Target: a minimum direct gap of 2.65 eV, with a tolerance of 0.20 eV, from a pool of 9 crystals of the CdI2 type. We calculate candidates one by one with HSE06 in the unnamed plane-wave code. We used structures already relaxed with PBE+D3(BJ) and did not relax them again. Listed below is the known mean atomic mass for each of the candidates.

```
candidate  mean atomic mass (u)
SnS2                      60.94
HfO2                      70.16
ZrSe2                     83.06
ZrS2                      51.78
SiSe2                     62.01
SnSe2                     92.22
HfSe2                    112.14
HfS2                      80.87
ZrO2                      41.07
```

The choice follows a trend seen for crystals of the CdI2 type. Earlier results show that a higher mean atomic mass mostly comes with a smaller minimum direct gap.

First up is ZrO2, which gives 6.07 eV. That is too high, so the next pick has a higher mean atomic mass: ZrSe2, at 83.06 u. It gives 1.65 eV. A linear estimate through the last two points suggests a mean atomic mass near 73.56 u. HfO2, with 70.16 u, is the nearest candidate left, and it gives 6.52 eV. From the last two results, a straight line gives a mean atomic mass of about 80.41 u. Closest among the rest is HfS2 at 80.87 u, which gives 2.69 eV. That matches the target 2.65 eV within the tolerance, so this is the crystal we wanted.